Here the search is over 13 crystals of space group P4/mmm that contain nitrogen for a density of 10.0 g/cm³, allowing 0.3 g/cm³. The calculations are done one at a time with PBE in the unnamed code. The mean atomic mass is already known for every candidate, as listed below.

```
candidate  mean atomic mass (u)
TaAl5N6                      33
CsVCoN3                      47
Ca2SiN2                      27
AlGa3N2                      44
Ru2Si2N                      54
Ta3N                        139
Ca3Zr3N2                     53
AlGaN                        37
ZrMnN2                       44
HfN                          96
Ga2AsN                       57
CaZr2N2                      50
Zn2Sn5N                      92
```

To choose the next candidate, it helps that for crystals of space group P4/mmm that contain nitrogen a higher mean atomic mass has mostly gone with a higher density in earlier results.

1. The first candidate, Ta3N, gives 14.9 g/cm³.
2. This is too high. Going to a lower mean atomic mass leads to Zn2Sn5N, at 92 u, which gives 6.5 g/cm³.
3. Too low, so the next choice is HfN, whose mean atomic mass is higher at 96 u. The result is 9.9 g/cm³.

With this result the crystal counts as a match for 10.0 g/cm³, and no further candidates need to be checked.